Using PBEsol in GPAW, we looked for the biaxial strain in the (0001) plane at which the minimum direct gap of AlInO3 (R3) equals 2.28 eV to within 0.02 eV. Runs are only possible at the following settings: 0, +0.75, +1.5 and +2.25 %.

The search begins at 0 %, where the value is 2.56 eV.
The first run used the setting at the very end of the range, and its result came out too high. That leaves only the settings on one side of it, so the next run used +1.5 %, which gave 2.29 eV.
That is close enough to the target of 2.28 eV, and no further runs are needed.